## A target density among crystals that contain rhodium

Which of 11 crystals that contain rhodium has a density of 10.8 g/cm³, within 0.4 g/cm³? We calculate density for one candidate at a time, at the r2SCAN level with VASP.

Each candidate's mean atomic mass, available beforehand, is tabulated below.

| candidate | mean atomic mass (u) |
|---|---|
| LaYRh2As2 (Pmm2) | 97 |
| Pt3Rh (Cu3Au type) | 172 |
| Ca2PtRhO6 (C2/m) | 47 |
| LaRh3B2 (P6/mmm) | 78 |
| NbRh (Pmma) | 98 |
| BaRh2Ge2 (I4/mmm) | 98 |
| RhIrW2 (Pmma) | 166 |
| Al4RhIr3 (Im-3m) | 98 |
| LuRh3B (Pm-3m) | 99 |
| V3Rh12Sb (Im-3m) | 94 |
| Rh3Ru (Cu3Au type) | 102 |

Guided by earlier results for crystals that contain rhodium, in which a higher mean atomic mass mostly accompanies a higher density, the search picks candidates accordingly.

The calculation for Pt3Rh comes first and returns 19.1 g/cm³. Next is LuRh3B, whose mean atomic mass of 99 u is lower. Its result is 11.5 g/cm³. The linear estimate for mean atomic mass is about 92 u. Of the remaining candidates, V3Rh12Sb (94 u) is nearest and returns 11.3 g/cm³. A lower mean atomic mass is needed, and LaRh3B2 (78 u) is calculated next, returning 9.5 g/cm³. Combining the completed calculations with the search criterion places the mean atomic mass of the sought crystal between 78 u and 94 u. None of the untested candidates lies within this window. Among the crystals computed so far, V3Rh12Sb came closest, with 11.3 g/cm³.